Problem: which of 13 point defects in crystals that contain lanthanum has a defect formation energy of 15.14 eV, within 0.50 eV? The defect formation energy is calculated with PBE in VASP 6.6.1, one candidate at a time. Given data: the outward shift of the neighbours of every candidate, taken from earlier calculations.

| candidate | crystal structure | defect | mean outward shift of neighbours (Å) |
|---|---|---|---|
| Ba2LaTaCu2O8 | P4/mmm | La-on-Ba antisite, cell of 28 atoms | −0.073 |
| LaScNb2O8 | I-4 | Nb vacancy (site 1 of 2), cell of 23 atoms | 0.514 |
| La3Sc2InN6 | P3m1 | N vacancy (site 1 of 6), cell of 35 atoms | 0.186 |
| La5YO9 | P3m1 | O vacancy (site 2 of 9), cell of 44 atoms | 0.055 |
| LaYTa2O8 | P2 | O vacancy (site 2 of 4), cell of 23 atoms | −0.162 |
| La2ScAlO6 | R-3 | O vacancy, cell of 29 atoms | −0.022 |
| LaNi2P2 | I4/mmm | P vacancy, cell of 24 atoms | 0.278 |
| La2Au3Sb | Pmm2 | Sb vacancy, +1% biaxial strain in the (001) plane, cell of 23 atoms | −0.240 |
| Li6LaYBi4 | P2/m | Y-on-Li antisite (site 3 of 4), cell of 24 atoms | 0.054 |
| LaFeO3 | R-3c | La vacancy, cell of 29 atoms | 0.235 |
| La3YO6 | P3m1 | La vacancy (site 1 of 3), cell of 29 atoms | 0.378 |
| La3AgGeS7 | P6_3 | Ag-on-S antisite (site 2 of 3), cell of 24 atoms | −0.260 |
| La2BiO2 | I4/mmm | La vacancy, cell of 24 atoms | 0.183 |

For point defects in crystals that contain lanthanum, earlier results suggest that a larger outward shift of the neighbours mostly comes with a higher defect formation energy. The candidates are picked with this in mind.

The search begins with the O vacancy in LaYTa2O8, which gives 6.50 eV.

To bring the value up, the P vacancy in LaNi2P2 is taken next, since its outward shift of the neighbours is larger (0.278 Å). The result is 2.32 eV.

The result for the P vacancy in LaNi2P2 moved away from the target, against the rule of thumb, so outward shift of the neighbours is not all that counts. The search continues. To bring the value up, the Nb vacancy in LaScNb2O8 is taken next, since its outward shift of the neighbours is larger (0.514 Å). The result is 15.46 eV.

This is the crystal that was looked for, so the search ends here.